Which of the crystals of three elements has the wanted effective electron mass

The question here is which of 11 crystals of three elements has an effective electron mass of 0.48 mₑ, within 0.03 mₑ. The effective electron mass is calculated with LDA in GPAW, one candidate at a time. The structures used here are not relaxed with the same method. They were relaxed earlier with PBE. For each candidate, the band gap from earlier calculations is as follows.

```
candidate	structure	band gap (eV)
ZnGa2Te4	I-4	0.862
Zn5BeO6	P31m	1.170
Hf2GeN4	Pm	1.256
Ti2Si3C5	P3m1	1.015
Hf2GeO6	C222	4.161
NbGaO4	Cmmm	1.465
Ti2N2O	Cmc2_1	2.008
TaSbO5	Amm2	0.933
SrPb2Cl6	I4/mmm	1.675
Si2SnC3	Imm2	1.084
Si9SnC2	P3	0.590
```

The choice is guided by what earlier results show for crystals of three elements: where the band gap is larger, the effective electron mass is mostly larger as well.

The first candidate is Ti2N2O, whose effective electron mass comes out at 0.93 mₑ. The value is too high, which points to a smaller band gap. The next choice, Si9SnC2 at 0.590 eV, yields 0.29 mₑ. From a linear estimate based on the last two results, the target should lie at a band gap of roughly 1.011 eV. We take Ti2Si3C5, whose band gap of 1.015 eV is nearest, and get 0.83 mₑ. A straight line through the last two results puts the target at a band gap of about 0.740 eV. Of the remaining candidates, ZnGa2Te4 comes nearest (0.862 eV), and it gives 0.09 mₑ. The value lies below the target. The next candidate, TaSbO5, has a larger band gap of 0.933 eV and yields 0.47 mₑ. That matches the target of 0.48 mₑ, so this crystal is the one sought.